Target: ionisation energy of GaAs (zinc blende) at 4.878 eV ± 0.004 eV. Variable: thickness of a film with (110) faces. Method vdW-DF-C09, program SIESTA. Runs are available only at 4, 8, 12.1 and 16.1 Å.

Run 1, at 16.1 Å: 4.868 eV.

Result of the first run is below the target. That run already sat at the limit of the range, so the search can only move one way. 12.1 Å gives 4.877 eV. The result is close enough to 4.878 eV. Search ends.